### Crystals that contain cerium with a prescribed formation energy

A formation energy of −3.2728 eV/atom, within 0.1000 eV/atom, is sought among 14 crystals that contain cerium, calculating the candidates one by one with PBEsol in GPAW. For each candidate the mean nearest-neighbour distance is known from earlier calculations and appears in the following table.

```
candidate     structure  mean nearest-neighbour distance (Å)
BaNaCeNbO6        F-43m                                2.204
LaCeCo2Si2         P4mm                                2.529
CeIr2P2          P4/nmm                                2.508
CeAuSn           P6_3mc                                2.893
Ce2GaSb4As         Cmmm                                3.093
CeYCu4Si2Ge2       P4mm                                2.511
SrCeO3             P3m1                                2.284
CeTl3F6           Fm-3m                                2.498
La2CeIr9            R3m                                2.738
BaSrCeSnO6         Pmmm                                2.259
CeNi2Si2         I4/mmm                                2.459
Ce2TiO6           P-3m1                                2.160
CeHfO4           P4/mmm                                2.234
CeIr3              R-3m                                2.731
```

In crystals that contain cerium, as earlier results show, the formation energy mostly rises with the mean nearest-neighbour distance, being higher where the mean nearest-neighbour distance is larger, and the choice follows this.

The calculation for CeYCu4Si2Ge2, taken first, yields −0.5889 eV/atom.

Since the result lies above the target, the next candidate should have a smaller mean nearest-neighbour distance. The choice is Ce2TiO6 (2.160 Å), giving −3.2224 eV/atom.

The result meets the target of −3.2728 eV/atom within the tolerance, so this is the crystal sought.